# Selection of a crystal by volume per atom from crystals that contain gallium

We sought, among 12 crystals that contain gallium, a crystal with a volume per atom of 25.1 Å³ to within 0.6 Å³. Candidates were calculated one after another with MACE-MPA-0 using MACE.

Below, each candidate is listed together with its known mean atomic mass.

```
candidate           mean atomic mass (u)
Ga4SbAs5 (Cm)                       77.5
AlGa2AsP2 (P3m1)                    50.5
ScNbGa2 (P4/mmm)                    69.3
Ga2GeSe (I-42d)                     72.8
Al3Ga4InAs8 (R3m)                   67.1
Al3GaO6 (R3)                        24.7
Sc3AlGaN5 (R3m)                     30.2
AlGaAsP (P3m1)                      50.7
Li3Al2GaO6 (Cm)                     20.0
La3Al2GaO9 (P-3m1)                  45.6
Al2GaInSe6 (R3)                     71.2
Ga3InSb4 (P-43m)                   101.4
```

The choice of candidates was guided by earlier results for crystals that contain gallium, in which a higher mean atomic mass mostly goes with a larger volume per atom. We began with Al2GaInSe6, for which the volume per atom is 22.9 Å³. The value lies below the target. The next candidate, Ga2GeSe, has a higher mean atomic mass of 72.8 u and gives 24.7 Å³. With the tolerance met, this crystal is identified as the one sought.